Target: mean nearest-neighbour distance of ZnInAsTe (R3m) equal to 2.5567 Å (tolerance 0.0040 Å). Varied: share of As replaced by P. Method: HSE06, the unnamed code. The permitted settings are 0, 33.3, 66.7 and 100 %. No other values can be requested.

Starting value: 2.5162 Å at 33.3 %.

Since the result falls short of the target and one run cannot show the trend, 66.7 % is tried next. Result: 2.4986 Å.

The last step moved away from the target. The next run is on the other side, at 0 %, and gives 2.5541 Å.

This is within the tolerance, and the search ends.